Among 10 crystals that contain bismuth, I looked for one with a mean nearest-neighbour distance of 2.27 Å to within 0.03 Å. The calculations were done with SevenNet-l3i5 in SevenNet, one candidate at a time.

The mean atomic mass of each candidate is already known and is listed below.

```
candidate	structure	mean atomic mass (u)
Li2BiSbTe4	Pmma	107
TiBiO3	cubic perovskite	61
Bi2TeO2	I4/mmm	116
AlSn2BiO6	Fm-3m	57
CsLaBi2O7	P4/mmm	73
Bi4Te3	R-3m	174
Ba2NbBiO6	I4/m	67
InPd6BBi	P-6	108
LaAl2BiO6	I-42m	50
Lu2YBiO6	P4/mmm	74
```

Earlier results for crystals that contain bismuth show that those with a higher mean atomic mass mostly have a larger mean nearest-neighbour distance, so I used that to guide the choice.

I started with InPd6BBi, which gave 2.53 Å. The value is too high, so the next choice was Lu2YBiO6, whose mean atomic mass is lower at 74 u. It came out at 2.26 Å. That matches the target of 2.27 Å within the tolerance, so this is the crystal I was looking for. It took two runs to find it.